In this example we search among 12 crystals that contain mercury. The goal is a band gap of 0.251 eV, within 0.030 eV. We run LDA (VWN) calculations in FLEUR, one candidate after another. All structures had been relaxed in advance. That relaxation used r2SCAN, a different method. Before starting, look at the mean atomic mass. The table gives it for all candidates.

```
candidate	mean atomic mass (u)
Cu2HgSiTe4 (I-42m)	108
ZnHgS2 (P6_3mc)	83
CsHgF3 (cubic perovskite)	78
Zn3HgS4 (P3m1)	66
Cd2HgS3 (I-4m2)	87
HgP4 (P2_1/c)	65
HgCdSe2 (P4/mmm)	118
RbHgBr3 (cubic perovskite)	105
ZnHgSe2 (P6_3mc)	106
Zn3HgTe4 (P3m1)	113
Rb2HgF4 (I4/mmm)	64
Cd2HgS3 (P3m1)	87
```

For crystals that contain mercury, a higher mean atomic mass mostly goes with a smaller band gap. Earlier results show this. It helps us pick the next candidate.

Our first choice is HgCdSe2. For it we obtain 0.000 eV. This falls short of the target. Next we look for a lower mean atomic mass. We take Cu2HgSiTe4, whose mean atomic mass is 108 u. It yields 0.000 eV. The value lies below the target. The next candidate should have a lower mean atomic mass. RbHgBr3 has 105 u, and it gives 0.000 eV. This result is too low. So we pick a crystal with a lower mean atomic mass. We choose Cd2HgS3 (I-4m2), whose mean atomic mass is 87 u. It gives 0.261 eV. This is the crystal we were looking for. The search stops here.